This search looks for the share of Hf replaced by Zr that gives Hf3N4 (Fd-3m) a band gap of 0.79 eV, within 0.02 eV. All runs use revPBE in SIESTA 5.4.2. Runs can only be done at the following settings: 0, 33.3, 66.7, 83.3 and 100 %.

At 0 %, the first calculation gives 0.97 eV. With the first run at one end of the range and its value too high, the remaining choices all lie on one side. Running 66.7 % gives 0.71 eV.

A linear estimate from the last two runs gives about 46 %. The nearest setting we can use is 33.3 %, and it gives 0.83 eV. This search finishes without a setting inside the tolerance. The closest result is 0.83 eV, from 33.3 %. The target of 0.79 eV falls between the results of the neighbouring settings 33.3 % and 66.7 %, and a straight-line estimate places it near 44 %.